## Search among films with (11-20) faces for a specified ionisation energy

From a set of 11 films with (11-20) faces, a crystal with an ionisation energy of 5.162 eV (tolerance 0.040 eV) is sought. The calculations are carried out with PBEsol in GPAW, for one candidate at a time. For each candidate, the band gap is available from earlier work and appears in the table below.

```
candidate        crystal structure    film  band gap (eV)
AlGeP(11-20)                  P3m1   3.9 Å          1.091
GaInSbAs(11-20)                R3m  10.8 Å          0.555
MgZn2Te3(11-20)               P3m1   8.7 Å          2.011
KMgAs(11-20)                P6_3mc   8.9 Å          0.651
NaTlF2(11-20)                 R-3m   7.0 Å          3.092
InN(11-20)                wurtzite   3.5 Å          1.091
MgHgSe2(11-20)                 R3m   6.4 Å          1.437
Al2SbP(11-20)                  R3m  10.3 Å          0.347
Al3SbAs2(11-20)               P3m1   8.3 Å          0.823
Mg2BrCl3(11-20)              P-6m2   6.5 Å          3.082
In2CS(11-20)                  P3m1   3.8 Å          1.095
```

Earlier results for films with (11-20) faces show that those with a larger band gap mostly have a higher ionisation energy. This trend guides the choice of the next candidate. The initial calculation, for Mg2BrCl3(11-20), returns 6.679 eV. Too high, so MgZn2Te3(11-20) is tried next, with a smaller band gap of 2.011 eV. Its result is 5.427 eV. That is too high, so the next candidate has a smaller band gap: MgHgSe2(11-20), at 1.437 eV. It gives 5.632 eV. Contrary to expectation, MgHgSe2(11-20) gives a value further from the target. The band gap is evidently not the only factor, and the search proceeds. With the value too high, AlGeP(11-20) is chosen next for its smaller band gap of 1.091 eV. The calculation returns 5.323 eV. A linear estimate from the two most recent results places the target near a band gap of 0.911 eV. The closest remaining candidate is Al3SbAs2(11-20) (0.823 eV), which yields 5.139 eV. The deviation from the target is within the tolerance, which identifies this crystal as the one sought.